**Search among crystals that contain yttrium for a given volume per atom**

Goal: find which of 14 crystals that contain yttrium has a volume per atom of 11.2 Å³, within 0.2 Å³. The volume per atom is calculated for one candidate at a time with PBE+U in VASP.

Candidates with their known mean atomic mass:

\begin{tabular}{lrr}
\hline
candidate & structure & mean atomic mass (u) \\
\hline
Y2V2O7 & Fd-3m & 35.61 \\
Er3YV4O16 & C222 & 43.77 \\
Sr2YV3O8 & P4/mmm & 38.93 \\
YCrSnO5 & P-1 & 42.45 \\
Eu2Y4Ga17Ag5 & C2/m & 85.15 \\
YFeF6 & P4\_2/m & 32.34 \\
Na2Y2Mn3O10 & I4/mmm & 32.27 \\
CsYCrO4 & Pbcm & 48.26 \\
Y2MnBe2O7 & P-42\_1m & 30.23 \\
Eu2YGa6Ni9 & P6/mmm & 74.41 \\
DyYFe2O6 & Pmc2\_1 & 45.91 \\
YFeGe2O7 & C2/m & 36.55 \\
Y2MnZn2O7 & P-42\_1m & 39.63 \\
EuYSi4N7 & P6\_3mc & 34.71 \\
\hline
\end{tabular}

Among crystals that contain yttrium, a higher mean atomic mass has mostly gone with a larger volume per atom in earlier results, so that guides which candidate to try.

1. The search begins with Eu2YGa6Ni9, whose volume per atom is 15.6 Å³.
2. The value lies above the target. A lower mean atomic mass is called for, and Er3YV4O16, at 43.77 u, gives 13.5 Å³.
3. Since the value is too high, Na2Y2Mn3O10 is tried next for its lower mean atomic mass of 32.27 u. It gives 11.5 Å³.
4. A linear estimate from the last two results points to a mean atomic mass near 30.54 u. The closest remaining candidate is Y2MnBe2O7, at 30.23 u, which gives 11.1 Å³.

The search ends here, with this crystal as the answer.